Question: at which strain along [001] under uniaxial stress does the Fermi velocity of ReO3 (ReO3 type) reach 8.539 ×10⁵ m/s, within 0.010 ×10⁵ m/s? Answered by calculations with PBE in SIESTA. Runs can be set up at -1, 0, +1 and +2 %. Intermediate settings are not possible.

At +1 % the first run gives 8.462 ×10⁵ m/s. With the value too low and only one run so far, the next run is at +2 %. It gives 8.369 ×10⁵ m/s. A straight line through the last two runs reaches the target at about +0.2 %. Nearest available setting 0 %: 8.545 ×10⁵ m/s. The target was 8.539 ×10⁵ m/s, and this result is within tolerance. Done.